**A wanted effective electron mass sought among crystals of space group Pm**

Among 11 crystals of space group Pm, one with an effective electron mass of 0.356 mₑ, within 0.020 mₑ, is sought. The effective electron mass is calculated for one candidate after another with PBE in GPAW 26.7.0. The crystal structures had been relaxed beforehand with PBEsol.

The band gap of each candidate is known from earlier calculations and is listed below.

| candidate | band gap (eV) |
|---|---|
| HfSi5N8 | 2.98 |
| MgSc2In2CdO8 | 1.70 |
| Cd4TeSeS2 | 0.32 |
| MgBe3O4 | 5.60 |
| In4SeS3 | 0.75 |
| MgZn2CdTe4 | 1.29 |
| MgSc2Al2CdO8 | 2.96 |
| HfSi2GeO8 | 1.98 |
| YAlIn2N4 | 0.76 |
| MgZn2CdSe4 | 1.32 |
| MgSc2Ga2CdO8 | 2.48 |

Earlier results for crystals of space group Pm show that a larger band gap mostly goes with a larger effective electron mass. This is used to guide the choice.

The first candidate is YAlIn2N4, for which an effective electron mass of 0.150 mₑ is obtained. The value lies below the target. The next candidate, HfSi2GeO8, has a larger band gap (1.98 eV) and yields 0.584 mₑ. A band gap of about 1.34 eV is estimated for the target by a straight line through the last two points. MgZn2CdSe4, with 1.32 eV, comes nearest and yields 0.113 mₑ. A straight line through the last two results places the target at a band gap of about 1.66 eV. Of the remaining candidates, MgSc2In2CdO8 comes nearest (1.70 eV) and gives 0.351 mₑ. This crystal matches the target of 0.356 mₑ, and the search is stopped.